At which thickness of a film with (010) faces the density of states near the Fermi level of TiNbAl6 (C2/m) reaches 0.79 states/eV per atom, within 0.02 states/eV per atom, is determined below by a series of PBE calculations in VASP 6.6.1. The available runs are restricted to the settings 3.8, 5.8, 7.7 and 9.6 Å.

The initial run is made at 7.7 Å and gives 0.64 states/eV per atom. As the value is too low and its dependence on the setting is not yet known, the next run is placed at 3.8 Å. It gives 0.93 states/eV per atom.

The target is bracketed by the runs at 3.8 Å and 7.7 Å. The next run, at 5.8 Å, gives 0.80 states/eV per atom. The value is within the tolerance of the target, so the search stops here, after three runs in total.